Using BEEF-vdW in VASP 6.6.1, the substitution energy of 11 point defects in crystals that contain silicon is calculated one at a time until one comes to 4.5 eV, within 0.2 eV. We already have the change in volume per atom of each candidate from earlier calculations. I have listed them here:

| candidate | crystal structure | defect | change in volume (%) |
|---|---|---|---|
| NiSi2 | fluorite | In-doped, cell of 48 atoms | 4.372 |
| HfNi2Si2 | I4/mmm | Ge-doped, cell of 45 atoms | 0.472 |
| CoSi2 | fluorite | Mg-doped, cell of 24 atoms | 2.323 |
| Si4GeC2 | R3m | Al-doped, cell of 42 atoms | 0.019 |
| Y2Si2O7 | C2/m | Sr-doped, cell of 33 atoms | 2.607 |
| SiGe5 | C2/m | Ga-doped, cell of 24 atoms | 0.246 |
| AlCo2Si2 | P-3m1 | Ga-doped, cell of 45 atoms | 0.706 |
| Mg8SiGe3 | Pm-3m | Sb-doped, cell of 24 atoms | 2.343 |
| SiO2 | P3_221 | Pd-doped, cell of 54 atoms | 1.781 |
| PtSi | Pnma | Zr-doped, cell of 32 atoms | 1.141 |
| Nb2Si3C5 | P3m1 | N-doped, cell of 40 atoms | -0.418 |

What helps here is that, for point defects in crystals that contain silicon, earlier results show a larger change in volume per atom mostly going with a higher substitution energy. I picked candidates on that basis.

The first candidate was Ga-doped AlCo2Si2, with a substitution energy of 0.6 eV.

The value is too low, so the next choice was Mg-doped CoSi2, whose change in volume per atom is larger at 2.323 %. It came out at 1.3 eV.

That is too low, so the next candidate has a larger change in volume per atom: In-doped NiSi2, with 4.372 %. It gave 4.6 eV.

Since that is close enough to 4.5 eV, this crystal is the one the search was meant to find, and the search ends after three runs.